# Finding the pressure that gives Na2Au2TeSe (P4mm) the desired volume per atom

The aim here is to find the pressure at which the volume per atom of Na2Au2TeSe (P4mm) reaches 22.45 Å³ within 0.04 Å³, using PBEsol calculations in the unnamed code. Runs are available at 0, 0.5, 1 and 1.5 GPa and at no other settings, which means the setting in question can only be one of these.

The search begins at 1 GPa, where the result is 22.20 Å³. It is known that pressure lowers the volume per atom. With the current value too low, this pointed the search toward 0.5 GPa, and the run there gave 22.47 Å³. The result is within the tolerance of the target, which concludes the search. By interpolation between the runs, exactly 22.45 Å³ would fall at about 0.537 GPa.